Searching films that contain lanthanum for a chosen density of states near the Fermi level

The question is which of 10 films that contain lanthanum has a density of states near the Fermi level of 1.23 states/eV per atom, within 0.07 states/eV per atom. The density of states near the Fermi level is calculated for one candidate at a time with LDA in VASP 6.6.1.

The mean nearest-neighbour distance of every candidate is known from earlier calculations. It is listed below.

| candidate | crystal structure | film | mean nearest-neighbour distance (Å) |
|---|---|---|---|
| LaDyZnCd(110) | F-43m | 5.2 Å | 2.9549 |
| LaNiBN(100) | P4/nmm | 3.7 Å | 1.8123 |
| LaY(11-20) | WC type | 8.9 Å | 3.4266 |
| La3Sc(0001) | – | 8 Å, La at the surface | 3.3556 |
| LaPd2Sb2(100) | P4/nmm | 9.2 Å | 2.6905 |
| LaMgSi(110) | I4_1md | 6.1 Å | 2.7363 |
| LaGa3Pd(100) | I-4m2 | 8.5 Å | 2.5845 |
| SrLa2Mg3Sc3Cd3(110) | – | 8 Å, La at the surface | 3.0322 |
| La2CeTe3(110) | – | 8 Å, La at the surface | 3.2246 |
| La2NiSi3(11-20) | P-6m2 | 4.0 Å | 2.4542 |

For films that contain lanthanum, the mean nearest-neighbour distance and the density of states near the Fermi level tend to rise together. A larger mean nearest-neighbour distance usually means a higher density of states near the Fermi level. The search uses this pattern.

Candidate one is LaNiBN(100). The calculated value is 0.55 states/eV per atom.

This is below the target. The next candidate should have a larger mean nearest-neighbour distance. The choice is La2NiSi3(11-20) (2.4542 Å), which gives 0.80 states/eV per atom.

The target is higher. Hence LaPd2Sb2(100) is tried, whose mean nearest-neighbour distance is larger at 2.6905 Å. Its value is 0.52 states/eV per atom.

The step to LaPd2Sb2(100) went the wrong way. The rule of thumb does not always hold. The mean nearest-neighbour distance is one factor among others. A result that is too low calls for a larger mean nearest-neighbour distance. The candidate SrLa2Mg3Sc3Cd3(110) has 3.0322 Å. It yields 1.24 states/eV per atom.

With this result the search is complete after four runs. This crystal is the answer.